Using r2SCAN+D3(BJ) in the unnamed plane-wave code, I compute the minimum direct gap of one candidate after another among 8 crystals of space group P2/m until one is at 1.21 eV to within 0.04 eV. Here is the volume per atom of each candidate, as known from earlier work:

```
candidate,volume per atom (Å³)
Sb4Te4SeS,30.37
PtSnSe2S2,22.57
GeSeS,21.36
YSc2InN4,12.38
Sb4Se3S3,26.14
HfPtS4,20.58
Bi4Te4SeS,32.40
As4Te4SeS,26.01
```

Previous results for crystals of space group P2/m link a larger volume per atom with a smaller minimum direct gap in most cases, and I choose the next candidate with that in mind. Starting with GeSeS, I get a minimum direct gap of 0.43 eV. To bring the value up I chose YSc2InN4, whose volume per atom of 12.38 Å³ is smaller. Its result is 1.19 eV. This is within tolerance, so the search ends here after two runs.